The effective electron mass of CsRbNaYCl6 (F-43m) as a function of biaxial strain in the (001) plane

For CsRbNaYCl6 (F-43m) I wanted the biaxial strain in the (001) plane at which the effective electron mass reaches 1.25 mₑ, within 0.01 mₑ. I searched for it with PBEsol calculations in GPAW. The available settings are -2.4, -1.6, -0.8 and 0 %. No runs are possible between or beyond these values.

At 0 %, the first run gave 1.36 mₑ. My first run used a setting at one end of the available range, and its value was already too high. That left only the settings on one side, so I ran −0.8 % next, which gave 1.32 mₑ. Following a straight line through the last two runs leads to about −2.20 %. The nearest available setting, −2.4 %, gave 1.25 mₑ. Since this lies within the tolerance, no further runs were needed. The search took three runs in total.